Target ionisation energy across films with (001) faces

One at a time, 14 films with (001) faces are calculated with WC in GPAW until one reaches an ionisation energy of 8.35 eV, within 0.08 eV. Before these calculations, all structures had been relaxed with PBE. Earlier calculations provide these band gaps for the candidates:

```
candidate         crystal structure                    film  band gap (eV)
PbSe(001)                 rock salt                  15.5 Å            0.6
Mg3Si3Se2O7(001)                  –  7 Å, Se at the surface            1.0
Ti3Se2O4(001)                     –  7 Å, Se at the surface            0.5
MgTi2O5(001)                   Cmcm                   5.1 Å            2.6
ZnBi2O6(001)               P4_2/mnm                   5.0 Å            0.4
Mg3Si3S2O7(001)                   –   7 Å, S at the surface            1.7
Si(001)                     diamond        10.9 Å, H-capped            1.1
TeO2(001)                P2_12_12_1                  17.6 Å            2.9
TiO2(001)                         –   7 Å, O at the surface            1.4
BiS2(001)                      C2/m                   4.4 Å            1.4
MgF2(001)                    rutile                   6.2 Å            6.3
TaAlO4(001)                    C2/m                  12.4 Å            3.8
Ti3S2O4(001)                      –   7 Å, S at the surface            1.0
NbAlO4(001)                    C2/m                  18.7 Å            3.0
```

Among films with (001) faces, earlier results link a larger band gap to a higher ionisation energy in most cases. The search uses this. For PbSe(001), the first candidate, the ionisation energy comes out as 4.60 eV. Since the result lies below the target, TaAlO4(001) comes next, with a larger band gap of 3.8 eV. Its value is 6.90 eV. A linear estimate gives a band gap of about 5.8 eV for the target. Among those left, MgF2(001) with 6.3 eV is closest, and its value is 8.31 eV. The search ends here. This crystal meets the target of 8.35 eV.